We searched 9 crystals of space group Fd-3m for an elastic constant C44 of 50.6 GPa (within 7.0 GPa). The elastic constant C44 of each candidate was computed in turn with PET-MAD-S 1.6+D3(BJ) in UPET. The following table collects the volume per atom for each candidate, as obtained in earlier calculations.

```
candidate  volume per atom (Å³)
AgSbO3                   13.549
VAgO3                    11.835
Ge3N4                     9.775
TaAgO3                   13.984
Sn3N4                    13.056
Si3N4                     8.154
AgNbO3                   14.009
Zr3N4                    13.439
AgPO3                     9.600
```

Earlier results for crystals of space group Fd-3m show that those with a larger volume per atom mostly have a lower elastic constant C44, and we use this to guide the choice among them. Calculating Sn3N4 first, we find an elastic constant C44 of 138.3 GPa. To bring the result down, we pick a crystal with a larger volume per atom, namely TaAgO3 (13.984 Å³), and obtain 70.8 GPa. Since the value is too high, the next candidate should have a larger volume per atom. We chose AgNbO3, with 14.009 Å³, and found 54.4 GPa. That result lies within the tolerance, which makes this crystal the one sought. The search took three runs in total.